# Locating a target bulk modulus among crystals with the cubic perovskite structure

A bulk modulus of 81.6 GPa, within 7.0 GPa, is sought among 10 crystals with the cubic perovskite structure, calculating the candidates one by one with LDA in Quantum ESPRESSO.

The table below lists the formation energy of every candidate, taken from earlier calculations.

\begin{tabular}{lr}
\hline
candidate & formation energy (eV/atom) \\
\hline
LiSrH3 & -0.69 \\
BaLiH3 & -0.68 \\
BaZrO3 & -3.68 \\
BaTaO3 & -3.29 \\
TaPbO3 & -2.38 \\
NaTaO3 & -2.94 \\
SrTiO3 & -3.58 \\
RbAgF3 & -2.03 \\
LiPbH3 & 0.06 \\
BaNbO3 & -3.27 \\
\hline
\end{tabular}

Since earlier results for crystals with the cubic perovskite structure mostly pair a higher formation energy with a lower bulk modulus, the search is steered accordingly.

The search starts with LiPbH3, which gives 51.5 GPa. Since the result is too low, BaLiH3 is taken next, with its lower formation energy of −0.68 eV/atom. It gives 45.5 GPa. The rule of thumb fails for BaLiH3, whose result moved away from the target, so more than the formation energy is at work. The search goes on. Since the result is too low, LiSrH3 is taken next, with its lower formation energy of −0.69 eV/atom. It gives 50.9 GPa. This result is too low, so a crystal with a lower formation energy is taken next: RbAgF3, with a formation energy of −2.03 eV/atom. It gives 82.0 GPa. The result meets the target of 81.6 GPa within the tolerance, so this is the crystal sought.